Transverse strain of HfTiMo2 (P2/m) as a function of strain along [010] under uniaxial stress

The aim here is to find the strain along [010] under uniaxial stress at which HfTiMo2 (P2/m) has a transverse strain of 0.67 %, within 0.07 %. The transverse strain was calculated with SevenNet-l3i5 in SevenNet. Runs could be performed only at -1.6, -0.8, +0.8 and +1.6 %.

At +1.6 %, the first calculation yields -0.70 %. At this point the value is too low. It is known that a crystal that is stretched in one direction usually shrinks across it. Following this, we chose -0.8 %, which gives 0.35 %. Fitting a straight line to the last two points gives an estimate of about -1.53 %. The next run is at the nearest available setting, -1.6 %, and gives 0.71 %. This is within the tolerance of the target, and the search ends here.